**Tuning the volume per atom of Pt2Mo (Immm) by share of Pt replaced by Pd**

For Pt2Mo (Immm), the share of Pt replaced by Pd that gives a volume per atom of 15.25 Å³, within 0.01 Å³, is sought with SevenNet-0 calculations in SevenNet. Only the settings 0, 37.5, 62.5, 87.5 and 100 % are available for runs.

The search starts at 37.5 % and gets 15.36 Å³.

This is above the target. To find the direction, a second run follows at 0 %, giving 15.49 Å³.

A linear estimate from the last two runs puts the target near 69 %. The closest setting, 62.5 %, yields 15.30 Å³.

On a straight line through the last two points, the target lies at about 79 %. A run at the nearest setting, 87.5 %, gives 15.25 Å³.

This is within tolerance of the target, 15.25 Å³, and the search ends after four runs.